Biaxial strain in the (100) plane needed for a given density in AlGaInAs3 (Imm2)

The aim is to find the biaxial strain in the (100) plane at which AlGaInAs3 (Imm2) has a density of 4.847 g/cm³, within 0.020 g/cm³. Method: PBE in Quantum ESPRESSO. The available settings are -1.5, 0, +1.5 and +3 %, and no others can be run.

At 0 % the result is 4.734 g/cm³. So far the result is too low. Because stretching a crystal usually lowers its density, the search moves to −1.5 %, which gives 4.836 g/cm³. This is within the tolerance of the target, so the search ends.